**WN2 (P-6m2): setting the lattice parameter a by share of N replaced by P**

The task for WN2 (P-6m2) is to find the share of N replaced by P that brings its lattice parameter a to 3.162 Å, within 0.030 Å, using r2SCAN calculations in the unnamed code. Runs can be done at 0, 25, 50, 75 and 100 % only.

First run at 0 %: 2.910 Å. Undershoot on run one, taken at the limit of the settings. Moving inward to 50 %, the value is 3.103 Å. From the last two runs, a linear estimate gives roughly 65 %. The closest setting that can be run is 75 %, and it yields 3.257 Å. No setting meets the tolerance. 50 % and 75 % are neighbours and bracket 3.162 Å, yet both miss. The nearer one is 50 %, with 3.103 Å. Linear interpolation puts the target at roughly 60 %.